Determination of the biaxial strain in the (001) plane at which NbP (I4_1md) attains a target in-plane stress

It was to be determined at which biaxial strain in the (001) plane the in-plane stress of NbP (I4_1md) comes to -8.523 GPa within 0.800 GPa. Calculations were performed with MACE at the MACE-MPA-0 level. Only the settings -2, -1, +1 and +2 % can be used for the runs.

Initially, +2 % was used, and 7.160 GPa was obtained.

So far the result is too high. It is known that more stretching needs more tensile stress. Accordingly, -1 % is chosen as the next setting, and -4.212 GPa is obtained.

Drawing a straight line through the last two points yields about -2.1 % for the target. The next run was therefore performed at -2 %, giving -8.832 GPa.

The search was concluded at -2 %, where -8.832 GPa meets the target of -8.523 GPa. Altogether, three runs were needed.